Which of 14 crystals of three elements has a minimum direct gap of 3.80 eV, within 0.20 eV? The minimum direct gap is calculated with N12 in VASP, one candidate at a time. For each candidate, the volume per atom is already known from earlier calculations and is given below.

| candidate | structure | volume per atom (Å³) |
|---|---|---|
| SrTiO3 | I4/mcm | 11.698 |
| MgHfO3 | R3c | 10.999 |
| MgTiO3 | R3c | 9.981 |
| CaSiO3 | cubic perovskite | 8.919 |
| MgZn5Te6 | Pmm2 | 28.977 |
| BaMg2N2 | P-3m1 | 15.287 |
| Cd2SeS | I-42d | 26.549 |
| ZnWO4 | P2/c | 10.886 |
| Ga6AsN5 | P31m | 12.692 |
| Ba2SO | Pmma | 25.375 |
| Al3As2P | Imm2 | 21.378 |
| LiNbO3 | R3c | 10.396 |
| ScAuO2 | P6_3/mmc | 13.524 |
| BaPdS3 | P6_3/mmc | 22.325 |

Since earlier results for crystals of three elements show that those with a larger volume per atom mostly have a smaller minimum direct gap, the volume per atom of each candidate offered a guide to where its minimum direct gap would lie. The first result is that of SrTiO3: 1.87 eV. This is too low, so a crystal with a smaller volume per atom is next: CaSiO3, whose volume per atom is 8.919 Å³. It gives 5.54 eV. A straight line through the last two results puts the target at a volume per atom of about 10.237 Å³. Of the candidates left, LiNbO3 comes nearest (10.396 Å³), and it gives 3.72 eV. This crystal is the one that was looked for, and the search ends after three runs.